Strain along [001] under uniaxial stress as a control on the volume per atom of TiAl (P4/mmm)

For TiAl (P4/mmm), the goal is a volume per atom of 15.279 Å³ within 0.004 Å³, and the strain along [001] under uniaxial stress that gives it is sought through LDA calculations in GPAW. The available settings were limited to -1, -0.5, 0, +0.5 and +1 %.

At 0 %, the first run yields 15.322 Å³. So far the result is too high, and because stretching a crystal usually gives it more volume, the search moves to -0.5 %. There the calculation gives 15.300 Å³.

According to a straight line through the two latest runs, the target should be met near -0.98 %. The nearest setting, -1 %, gives 15.279 Å³. This is within the tolerance, and the search ends after three runs.